A target density among crystals that contain ruthenium

Calculations with LAK in VASP 6.6.1 are run on one candidate at a time to find which of 14 crystals that contain ruthenium has a density of 12.634 g/cm³, within 0.300 g/cm³. For every candidate, the mean atomic mass is known in advance and is listed in the following table.

```
candidate                  mean atomic mass (u)
LaRu2Si2 (I4/mmm)                          79.4
Ba2LaRuO6 (P-1)                            61.1
CoNi2RuSi8 (P2/m)                          41.8
NbCoIrRu (Pmmm)                           111.3
TaRuAs (half-Heusler)                     119.0
CoIrRuW (Pmmm)                            134.0
NdRuO3 (cubic perovskite)                  58.7
ScRuGe (P-62m)                             72.9
Ta2Ni3Ru3 (Pmmm)                          105.1
LuRu2Si2 (I4/mmm)                          86.7
RuSi (CsCl type)                           64.6
NiIrRu2 (P2/m)                            113.3
NiRu3Si8 (Pm-3m)                           48.9
Ru4SiPb3 (R3)                             131.7
```

In earlier results for crystals that contain ruthenium, a higher density mostly appears together with a higher mean atomic mass, and the search used this relation to decide which candidates to calculate.

Calculating RuSi first yields a density of 8.527 g/cm³. To bring the value up, the search turns to Ta2Ni3Ru3, which has a higher mean atomic mass of 105.1 u. Its result is 12.566 g/cm³. That result matches the target of 12.634 g/cm³, so this crystal is the one that was sought.